The question is at which biaxial strain in the (0001) plane the volume per atom of NiSe (NiAs type) reaches 14.883 Å³, within 0.030 Å³. Calculations with PBEsol in GPAW provide the answer. Calculations are available only at -2, -1, 0, +1 and +2 %, so the search is confined to these settings.

Starting at 0 %, the calculation gives 14.747 Å³. Because stretching a crystal usually gives it more volume, a result that is too low points to the side of the range where +2 % lies, and the run at that setting gave 15.053 Å³.

Drawing a straight line through the last two points suggests a setting of about +0.9 %. The calculation at +1 %, the nearest possible value, gives 14.897 Å³. That result falls within the tolerance, which brought the search to an end.

The following table gathers all of the runs described above, arranged in the order in which they were made.

| strain (%) | volume per atom (Å³) |
|---|---|
| 0 | 14.747 |
| 2 | 15.053 |
| 1 | 14.897 |